The goal is the pressure that brings the volume per atom of Al2Co (P-3m1) to 13.11 Å³, with a tolerance of 0.04 Å³. The runs use MACE-MPA-0 in MACE. The search is limited to the settings 0, 2, 4 and 8 GPa.

Starting at 0 GPa, the calculation gives 13.52 Å³.

Because pressure lowers the volume per atom, a result that is too high points to 4 GPa as the next setting. That run gives 13.09 Å³. With the result inside the tolerance around the target of 13.11 Å³, the search finishes after two runs.